Out of 13 crystals that contain tungsten, we want the one with a Fermi velocity of 4.981 ×10⁵ m/s, give or take 0.200 ×10⁵ m/s. Each candidate gets its own LDA run in ABINIT 10.8.3. For each candidate we already know the mean atomic mass. Here it is:

| candidate | structure | mean atomic mass (u) |
|---|---|---|
| WSi | WC type | 106 |
| TaW3 | Cmmm | 183 |
| WGe2 | I4/mmm | 110 |
| WB | WC type | 97 |
| WP | WC type | 107 |
| WP2 | I4/mmm | 82 |
| VWN2 | P-6m2 | 66 |
| VWSi | half-Heusler | 88 |
| TiWN2 | P-6m2 | 65 |
| ZrWC2 | P-6m2 | 75 |
| NbWMo2 | Heusler | 117 |
| WN | WC type | 99 |
| WN | NiAs type | 99 |

Earlier results for crystals that contain tungsten show a pattern. Those with a higher mean atomic mass mostly have a higher Fermi velocity. We use that to pick the next candidate.

First candidate: WN (NiAs type). Result: 8.402 ×10⁵ m/s. Above target. Next is TiWN2, whose mean atomic mass is lower, at 65 u. We get 2.397 ×10⁵ m/s. From the last two points, a straight line gives a mean atomic mass of roughly 80 u. WP2 is closest among the rest, at 82 u. We get 6.961 ×10⁵ m/s. A linear estimate from the last two results says: mean atomic mass near 75 u. The nearest candidate left is ZrWC2, with 75 u. Result: 5.090 ×10⁵ m/s. That is close enough to 4.981 ×10⁵ m/s. We are done after four runs.